We have 12 crystals that contain aluminium and want one with a minimum direct gap of 1.99 eV, within 0.10 eV. The minimum direct gap is calculated for one candidate at a time, with r2SCAN using the unnamed code. Before these calculations, the structures had been relaxed with another method, PBE.

The mean atomic mass is already known for every candidate and is listed in the table below.

| candidate | mean atomic mass (u) |
|---|---|
| Al2AsP (R3m) | 40 |
| Al2Se3 (P6_1) | 58 |
| GaAlSb2 (Cm) | 85 |
| Al3In2As5 (C2) | 69 |
| Al3Ga2CuO8 (P1) | 29 |
| Al5InN6 (P31m) | 28 |
| Al3InSb2P2 (Cm) | 63 |
| Al2Te3 (P6_1) | 87 |
| MgAlInO4 (R3m) | 33 |
| YAlIn2N4 (I4/mmm) | 50 |
| CsAlBrF2 (Imm2) | 56 |
| InAlSb2 (R3m) | 96 |

Since earlier results for crystals that contain aluminium show that a higher mean atomic mass mostly goes with a smaller minimum direct gap, we can use the mean atomic mass to guide the choice.

We begin with CsAlBrF2. Its minimum direct gap comes out as 3.23 eV.

Too high. GaAlSb2, with a higher mean atomic mass of 85 u, comes next. It yields 0.63 eV.

Joining the last two results with a straight line points to a mean atomic mass near 70 u. The closest remaining candidate is Al3In2As5, at 69 u, which yields 1.33 eV.

Below the target: a lower mean atomic mass is needed, and Al2Se3, at 58 u, gives 2.98 eV.

A linear estimate from the two most recent results suggests a mean atomic mass of roughly 65 u. The closest candidate left is Al3InSb2P2, at 63 u, which yields 1.36 eV.

After five runs, it is worth taking stock. The rule behind the search, together with the values computed so far, places the wanted mean atomic mass between 58 u and 63 u. None of the candidates left to try has a value in that interval, so the search stops at this point. Of the crystals computed, Al3InSb2P2 came closest, at 1.36 eV.